**Finding a crystal with a given maximum zone-centre phonon frequency without LO shift among crystals of space group R3m**

The question was which of 10 crystals of space group R3m came to a maximum zone-centre phonon frequency without LO shift of 334.3 cm⁻¹, within 20.0 cm⁻¹. Candidates were calculated one after the other with SevenNet-0 in SevenNet 0.13.0. Earlier calculations had given the volume per atom for every candidate. These values are listed below.

| candidate | volume per atom (Å³) |
|---|---|
| In2SbP | 31.4 |
| InPbAsSe | 34.3 |
| Ti4CrFe2Ir | 13.7 |
| MnInAsSe | 27.9 |
| ScAlO3 | 10.6 |
| ZnAlInO4 | 11.7 |
| Mg2Zn3Se2S3 | 22.7 |
| Ga3SbP4 | 22.6 |
| AlAuTe2 | 31.3 |
| NbSi6C7 | 11.0 |

For crystals of space group R3m, earlier results showed volume per atom and maximum zone-centre phonon frequency without LO shift moving in opposite directions: where the volume per atom was larger, the maximum zone-centre phonon frequency without LO shift was mostly lower. The candidates were chosen accordingly. Started with ZnAlInO4, which gave 642.4 cm⁻¹. Too high, so a crystal with a larger volume per atom was taken next: Mg2Zn3Se2S3 (volume per atom 22.7 Å³). It gave 311.0 cm⁻¹. The last two results, joined by a straight line, placed the target near a volume per atom of 21.9 Å³. The nearest candidate left, Ga3SbP4 at 22.6 Å³, was run next and gave 335.9 cm⁻¹. The value fell within the tolerance, so the search ended with this crystal.